Calculations with r2SCAN in the unnamed plane-wave code are used to find the shear strain between [11-20] and [0001] that brings the minimum direct gap of CdSe (wurtzite) to 0.99 eV, within 0.01 eV. Calculations can be done at 0, +2.25, +4.5 and +6.75 % and at no other setting.

At 0 %, the first run gives 1.10 eV. A value that is too high at the outermost setting leaves a single direction open. The search therefore continues with +2.25 % and obtains 1.08 eV. Moving in the same direction, since the last step did not go far enough, the next run at +4.5 % yields 1.04 eV. A linear estimate from the last two runs puts the target at about +7.3 %. The nearest available setting, +6.75 %, gives 0.99 eV. With this value the target of 0.99 eV is met, and no further run is needed.